The aim is to find, among 15 crystals of space group I4/mmm, a crystal whose band gap is 3.490 eV to within 0.100 eV. Candidates were calculated one after another using r2SCAN+D3(BJ) in the unnamed code.

The following table gives the previously known mean atomic mass for every candidate.

| candidate | mean atomic mass (u) |
|---|---|
| BaCu2As2 | 82.9 |
| Ta5Te2 | 165.7 |
| TiNb4N5 | 49.0 |
| V2Sn | 73.5 |
| Na2La2Ti3O10 | 36.9 |
| Ag3Au | 130.1 |
| Au5HI4 | 149.3 |
| InAu3Sb2 | 158.2 |
| Ba2SiO4 | 52.4 |
| Ba2SnO4 | 65.3 |
| Na2La2Sn3O10 | 49.4 |
| Na2La2Si3O10 | 33.4 |
| PbF4 | 56.6 |
| Na2La2Zr3O10 | 44.6 |
| Ba2HfSe4 | 109.9 |

For crystals of space group I4/mmm, earlier results indicate that the band gap is mostly smaller where the mean atomic mass is higher. The choice of candidates follows this tendency.

Starting with Ba2HfSe4, the result is 0.811 eV.

The value lies below the target. Na2La2Si3O10, whose mean atomic mass is lower at 33.4 u, is therefore calculated next and gives 3.397 eV.

Since the value is within the tolerance, this crystal is identified as the one sought, and no further candidates need to be examined.